**Finding a crystal of a chosen formation energy among crystals of space group I4/mmm**

A search is made among 9 crystals of space group I4/mmm for a formation energy of -2.872 eV/atom, within 0.100 eV/atom. One candidate at a time is calculated, with r2SCAN in VASP. Values of mean nearest-neighbour distance from earlier calculations are given for each candidate in the table below.

| candidate | mean nearest-neighbour distance (Å) |
|---|---|
| HfNb2N3 | 2.18 |
| Sc2CuO4 | 2.01 |
| Hf4CN2 | 2.23 |
| Ba2NbO4 | 2.23 |
| Mg3Sn2As2O2 | 2.44 |
| Hf2MoSi6 | 2.64 |
| TaNb2P3 | 2.49 |
| K2HgO2 | 2.25 |
| SrHg2Si2 | 2.73 |

Among crystals of space group I4/mmm, a larger mean nearest-neighbour distance has mostly gone with a higher formation energy in earlier results. The choice is guided by this. First candidate: SrHg2Si2. Result: -0.194 eV/atom. Since the last value exceeds the target, a candidate with a smaller mean nearest-neighbour distance is chosen. HfNb2N3 (2.18 Å) gives -1.484 eV/atom. The result is too high, so a crystal with a smaller mean nearest-neighbour distance is taken next: Sc2CuO4, with 2.01 Å. It gives -2.814 eV/atom. This crystal meets the target. The search was completed in three runs.